The aim was a volume per atom of 27.486 Å³ for VBiTe4 (P2/m), within 0.090 Å³, by adjusting the biaxial strain in the (001) plane. All runs were PBEsol calculations in VASP. The calculations can only be run at -3.6, -2.4, -1.2 and 0 %.

I started at -1.2 %, which gave 28.144 Å³.

Because stretching a crystal usually gives it more volume, a value that is too high tells you which side of the range to search. I therefore went to -2.4 % and got 27.685 Å³.

The change was in the right direction, only too small. The next run, further on at -3.6 %, gave 27.255 Å³.

So the search ends without a match. The target, 27.486 Å³, falls between the results for the neighbouring settings -3.6 % and -2.4 %, and neither is within the tolerance. The closest result is 27.685 Å³, for -2.4 %. On a straight line between the two, the target would be met at about -3.0 %.